### Finding the pressure at which IrO2 (Pa-3) reaches a target density

To answer at which pressure the density of IrO2 (Pa-3) reaches 13.10 g/cm³ within 0.01 g/cm³, runs with PBEsol in the unnamed code are carried out. Within this work, runs are possible at -2, -1, 0, 0.3, 0.7, 1.5, 3, 5, 7.5 and 10 GPa and at no other settings.

With 0 GPa as the first setting, the result is 12.95 g/cm³. It is known that pressure raises the density. With the present value too low, the next run therefore uses 0.7 GPa, which yields 12.98 g/cm³. Drawing a straight line through the last two results puts the target at about 3.50 GPa, so the next run is at 3 GPa, the nearest setting available. It gives 13.07 g/cm³. The direction was right but the step too small, so the run continues further at 5 GPa, which yields 13.14 g/cm³. The search ends without a match. Between 3 GPa and 5 GPa, which are neighbours among the available settings, the result passes the target of 13.10 g/cm³, yet both values stay outside the tolerance. Of the two, 3 GPa comes closest, at 13.07 g/cm³, and linear interpolation places the target near 3.86 GPa.